## Sb2As2Te3Se3 (Pm): solving for the strain along [100] under uniaxial stress at a wanted volume per atom

Target: volume per atom of Sb2As2Te3Se3 (Pm) equal to 27.556 Å³ within 0.003 Å³, varying strain along [100] under uniaxial stress. Method PBE+D3(BJ), code VASP. Only -2.4, -1.2, 0, +1.2 and +2.4 % can be run, and nothing in between.

First run, at 0 %: 27.567 Å³.

The last value is too high, and stretching a crystal usually gives it more volume. The next setting is therefore -2.4 %, with a result of 27.547 Å³.

The last two runs, joined by a straight line, reach the target at roughly -1.3 %. At -1.2 %, the nearest possible setting, the result is 27.550 Å³.

Result: no match. The neighbouring settings -1.2 % and 0 % straddle 27.556 Å³, and neither is within the tolerance. -1.2 % is nearest, at 27.550 Å³, and a linear estimate between them places the target at about -0.8 %.